**Matching a wanted density of states near the Fermi level within films that contain tantalum**

Among 10 films that contain tantalum, we are looking for a density of states near the Fermi level of 0.405 states/eV per atom, within 0.030 states/eV per atom, calculating one candidate after another with PBE in VASP 6.6.1. For each candidate, the mean nearest-neighbour distance is known from calculations done before. The values are:

```
candidate       crystal structure                    film  mean nearest-neighbour distance (Å)
Ta2NbC3(10-10)              P-3m1                  11.0 Å                               2.1258
TaReSi4(100)                 C2/m                   7.9 Å                               2.5360
TaN(10-10)                  P-62m                  16.6 Å                               2.0931
ZrTaB2(10-10)                R-3m                   4.8 Å                               2.0953
TiTa2C3(010)                 Immm                   8.9 Å                               2.1317
Ta3CN2(010)                  Amm2                  13.8 Å                               2.0708
TaSi2(0001)                P6_422                   6.6 Å                               2.6065
TiTaMo2(010)                    –  9 Å, Ti at the surface                               2.7159
TaNbN2(010)                Pmc2_1                   5.7 Å                               2.0046
TaNbCN(11-20)                P3m1                   6.0 Å                               2.1119
```

Among films that contain tantalum, a larger mean nearest-neighbour distance has mostly gone with a higher density of states near the Fermi level in earlier results, so that is our guide here. Starting with TaSi2(0001), we get a density of states near the Fermi level of 0.884 states/eV per atom. That is too high, so we moved to a crystal with a smaller mean nearest-neighbour distance: Ta2NbC3(10-10), at 2.1258 Å. It gives 0.415 states/eV per atom. That matches the target of 0.405 states/eV per atom, so this crystal is our answer and the search is done.